Which of 11 crystals that contain titanium has a formation energy within 0.1000 eV/atom of −2.9876 eV/atom? Candidates are calculated one by one with PBEsol in VASP. Earlier calculations provide the mean nearest-neighbour distance of all candidates. They are collected in the table below.

| candidate | mean nearest-neighbour distance (Å) |
|---|---|
| ZrTiPd2Sn2 (P-4m2) | 2.6872 |
| HfTiAg3 (P4mm) | 2.8104 |
| TiIrSi4 (Amm2) | 2.5331 |
| Hf2TiO6 (I4/mmm) | 2.1341 |
| BaCaTi2O6 (P4mm) | 2.0580 |
| TiIr3Ru3Mo (P4mm) | 2.6790 |
| Ti2Al8NiCu (P4/mmm) | 2.5959 |
| ZrTi2N3 (P-3m1) | 2.1461 |
| Hf2TiNb2C5 (I4mm) | 2.1976 |
| NaCeTi2O6 (Fm-3m) | 2.0819 |
| Ti4MoN5 (P-6m2) | 2.1145 |

To steer the search, the trend from earlier results for crystals that contain titanium is used. Where the mean nearest-neighbour distance is larger, the formation energy is mostly higher as well.

Ti4MoN5 is calculated first and gives −1.4578 eV/atom.

Above target. Next is BaCaTi2O6, chosen for its smaller mean nearest-neighbour distance (2.0580 Å), with the result −3.2160 eV/atom.

Fitting a straight line to the last two points gives a target mean nearest-neighbour distance near 2.0653 Å. NaCeTi2O6, with 2.0819 Å, is the nearest candidate left and gives −3.0450 eV/atom.

This crystal is the one that was looked for, and the search ends here.